The task is to find, among 12 crystals with the zinc-blende structure, one whose effective electron mass is 0.097 mₑ within 0.010 mₑ. The effective electron mass comes from MS2 calculations in GPAW, run for one candidate at a time.

Earlier calculations already provide the minimum direct gap of all candidates:

```
candidate  minimum direct gap (eV)
SnC                            0.8
AlAs                           2.7
AlSb                           2.3
BN                             9.8
SiC                            4.9
CdTe                           1.0
GaAs                           0.8
BeSe                           5.2
BAs                            3.9
GaSb                           0.4
BP                             4.2
AlN                            4.5
```

Among crystals with the zinc-blende structure, a larger minimum direct gap has mostly gone with a larger effective electron mass in earlier results, so the next candidate is chosen accordingly.

Starting with AlSb, the calculated effective electron mass is 0.315 mₑ. The result is above the target, so I moved to a crystal with a smaller minimum direct gap, namely SnC at 0.8 eV. It gives 0.072 mₑ. Drawing a straight line through the last two results gives a minimum direct gap of roughly 1.0 eV. The closest remaining match is CdTe at 1.0 eV, with a result of 0.082 mₑ. No hit this time. The computed values point to a minimum direct gap between 1.0 eV and 2.3 eV for the crystal we are after, and no remaining candidate sits in that range. CdTe came closest with 0.082 mₑ.